## Screening of crystals that contain aluminium for a target transverse speed of sound

The task is to find which of 9 crystals that contain aluminium has a transverse speed of sound of 3.230 km/s, within 0.060 km/s. The transverse speed of sound is calculated for one candidate at a time with PBEsol in Quantum ESPRESSO.

Values of mean nearest-neighbour distance for each candidate, from earlier calculations, are listed below.

| candidate | structure | mean nearest-neighbour distance (Å) |
|---|---|---|
| AlGaBP3 | P3m1 | 2.163 |
| Al2CoCu | Heusler | 2.498 |
| Al2Ir | P4/mmm | 2.544 |
| AlPt7 | Fm-3m | 2.754 |
| Al2Co | CdI2 type | 2.428 |
| LiAl | Fd-3m | 2.733 |
| AlAs | wurtzite | 2.457 |
| LiAlO2 | I4_1/amd | 1.901 |
| Al3NiCu2 | P-3m1 | 2.500 |

Earlier results for crystals that contain aluminium show that those with a larger mean nearest-neighbour distance mostly have a lower transverse speed of sound. This guides the choice of candidates.

1. First run: AlGaBP3, with a transverse speed of sound of 4.333 km/s.
2. Since the value is above the target, Al2Co is chosen next for its larger mean nearest-neighbour distance of 2.428 Å. It yields 3.698 km/s.
3. The linear estimate is a mean nearest-neighbour distance of about 2.623 Å. Among the candidates not yet calculated, Al2Ir is closest with 2.544 Å. It gives 3.088 km/s.
4. Fitting a straight line to the last two points, the target corresponds to a mean nearest-neighbour distance near 2.517 Å. Al3NiCu2, at 2.500 Å, is the nearest candidate left and yields 3.236 km/s.

This crystal is the one sought, and the search ends.